Using PBEsol in Quantum ESPRESSO, we search for the biaxial strain in the (001) plane at which the maximum zone-centre phonon frequency without LO shift of ZrTiO4 (I-4m2) equals 688 cm⁻¹, give or take 4 cm⁻¹. Calculations are available only at -3, -2, -1 and 0 %, so the answer has to be one of these settings.

Starting at -2 %, we find 696 cm⁻¹. The result lies above the target, and the direction is not yet known, so we add a run at -1 %. It gives 677 cm⁻¹. So the search ends without a match. Between -2 % and -1 % the result passes through 688 cm⁻¹, but neither setting lands within the tolerance. The nearer is -2 % (696 cm⁻¹). Interpolating linearly, the target would be met at about -1.6 %.